Effect of biaxial strain in the (0001) plane on the effective electron mass of Sc3GaO6 (R3)

The biaxial strain in the (0001) plane at which Sc3GaO6 (R3) attains an effective electron mass of 1.63 mₑ, within 0.01 mₑ, is sought through calculations with PBEsol in Quantum ESPRESSO 7.5. Results are available solely for -2, -1, 0, +1 and +2 %.

Run one, at 0 %, gives 1.74 mₑ. As the value is too high and the trend unknown, a second run at +2 % yields 1.86 mₑ.

A straight line through the last two runs reaches the target at about -1.8 %, and the nearest available setting, -2 %, gives 1.63 mₑ. The target of 1.63 mₑ is thus met within the tolerance.